Here we want to know what strain along [11-20] under uniaxial stress brings the density of FeNi3 (R-3m) to 9.039 g/cm³, within a tolerance of 0.006 g/cm³. Each step is a calculation with EAM using LAMMPS 22 Jul 2025. You cannot pick any value you like here. Runs are possible at -2, -1, 0, +1 and +2 %, and at no other settings.

Our first try is at −1 %, and it gives 9.003 g/cm³.

So far the value is too low. Since stretching a crystal usually lowers its density, the next setting should lie on the side this points to, so we try −2 %. It gives 9.040 g/cm³. This result is close enough to the target of 9.039 g/cm³, and the search stops here after two runs.